The task is to find the biaxial strain in the (001) plane that brings the in-plane stress of GaBAs2 (P-4m2) to -4.0 GPa within 0.4 GPa. To this end, calculations were performed with PBEsol in GPAW. The runs are restricted to -2, -1, +1 and +2 %, and no other settings are available.

The initial run was made at +2 % and produced 3.3 GPa.
It is established that more stretching needs more tensile stress. Given that the value so far is too high, the next setting to examine is +1 %, and its result is 1.7 GPa.
On a straight-line estimate through the last two results, the target lies at about -2.6 %. The next run was therefore made at -2 %, the nearest possible setting, and gave -3.8 GPa.
This value agrees with the target of -4.0 GPa within the tolerance, and the search ends here.